# What biaxial strain in the (001) plane gives Fe3CoNi5Pt3 (Pmm2) the volume per atom we want?

The aim is to find the biaxial strain in the (001) plane that gives Fe3CoNi5Pt3 (Pmm2) a volume per atom of 12.614 Å³, within 0.020 Å³. This is worked out with a series of calculations using PET-OMat-S in UPET 0.3.1. The possible settings are 0, +1, +2 and +3 %. Runs at other values are not an option.

The search opens at 0 %, with a result of 12.383 Å³. With the current value too low, we can use a simple physical fact. Stretching a crystal usually gives it more volume. Following this, the search moves to +2 % and obtains 12.609 Å³. That is close enough, and the search ends.